Question: which of these 8 crystals that contain nitrogen reaches a density of states near the Fermi level of 0.602 states/eV per atom, within 0.005 states/eV per atom? We answer it with LAK in VASP 6.6.1, one candidate per run. Before these calculations, the structures were relaxed with a different method, r2SCAN+rVV10.

Each candidate has a known mean atomic mass. You find it in the following table.

```
candidate  structure  mean atomic mass (u)
ZnSiN2         P-6m2                 30.37
AuN2            Fmmm                 74.99
Ga2InSbN2       P3m1                 67.34
Ga2BSbN2        P3m1                 50.01
AlGa2SbN2       P3m1                 52.70
ZnSnN2         P-6m2                 53.03
AlBAsN           R3m                 31.68
AlP2N3          Fmm2                 21.83
```

Among crystals that contain nitrogen, the density of states near the Fermi level is mostly higher where the mean atomic mass is higher. This is known from earlier results. We choose candidates with it in mind.

The search begins with ZnSnN2, which gives 0.216 states/eV per atom. Too low. We move to a higher mean atomic mass and choose AuN2, whose mean atomic mass is 74.99 u. The result is 0.602 states/eV per atom. This is the crystal we were looking for.